### Search among crystals that contain tin for a given Young's modulus

Which of the 14 crystals that contain tin has a Young's modulus of 48 GPa, within 8 GPa, is found by calculating candidates in turn with MACE-MPA-0 in MACE 0.3.16.

Earlier calculations give the mean nearest-neighbour distance for each candidate, as listed below.

```
candidate                   mean nearest-neighbour distance (Å)
Ge3Sn3N8 (Imm2)                                           2.011
Mg2Zn2Ge3SnO12 (R3)                                       1.950
Ge4Sn3C3 (Cm)                                             2.187
ZnSnO3 (R-3)                                              2.063
CsSnBr3 (cubic perovskite)                                3.186
Si3Sn (P3m1)                                              2.436
Ni3Pd3Sn2 (Pmm2)                                          2.671
Zn4Si2GeSnN8 (P1)                                         1.861
Ni2Cu3AgSn2 (Amm2)                                        2.632
Mg4SiGe2SnN8 (P1)                                         1.909
CuAg5Sn2 (Pmm2)                                           2.922
SiGeSn6O16 (Pmmm)                                         1.952
VFe5Ge2Sn2 (Cm)                                           2.503
Si7SnC8 (F-43m)                                           1.914
```

For crystals that contain tin, earlier results indicate that the Young's modulus is mostly lower where the mean nearest-neighbour distance is larger. The choice of candidates follows this trend.

We start with Mg4SiGe2SnN8. The result is 197 GPa.

To lower the result, Ni2Cu3AgSn2 is taken next, with a larger mean nearest-neighbour distance of 2.632 Å. It gives 100 GPa.

Fitting a straight line to the last two results gives a mean nearest-neighbour distance of roughly 3.020 Å. Of those left, CuAg5Sn2 (2.922 Å) is nearest, and its value is 49 GPa.

This crystal meets the target 48 GPa within the tolerance, so it is the one sought. The search ends after three runs.